**Which of the crystals that contain selenium has the wanted volume per atom?**

We have 15 crystals that contain selenium. We look for one with a volume per atom of 20.091 Å³, within 0.500 Å³. Each candidate is calculated separately with LDA, using VASP.

The table lists the known mean atomic mass of each candidate.

| candidate | mean atomic mass (u) |
|---|---|
| MoSeS (P-6m2) | 69.0 |
| Si2SeS3 (P-3m1) | 38.6 |
| Zn3BeSe4 (P-43m) | 65.1 |
| CdSnTeSe (Pmm2) | 109.4 |
| HfSeSN2 (I-4m2) | 63.5 |
| Cd4HgSeS4 (I-4m2) | 85.7 |
| ZnAg2SiSe4 (I-4) | 78.1 |
| HgSe (rock salt) | 139.8 |
| CdHg3Pb2Se3S3 (P31m) | 121.8 |
| LiTiSe2 (P-3m1) | 53.2 |
| Sc2SeO2 (I4/mmm) | 40.2 |
| Na2Bi2Se3S (Imm2) | 91.6 |
| YAgSe2 (P3m1) | 88.7 |
| SnPbSeS (P4/mmm) | 109.2 |
| Al2Cu2Se3S (C2) | 56.3 |

Among crystals that contain selenium, a higher mean atomic mass mostly goes with a larger volume per atom. This is known from earlier results, and it guides our choice.

The search begins with ZnAg2SiSe4, which gives 22.811 Å³. The result lies above the target. So we turn to Al2Cu2Se3S, which has a lower mean atomic mass of 56.3 u. Its value is 19.957 Å³. The search ends here, since this crystal is the one we looked for.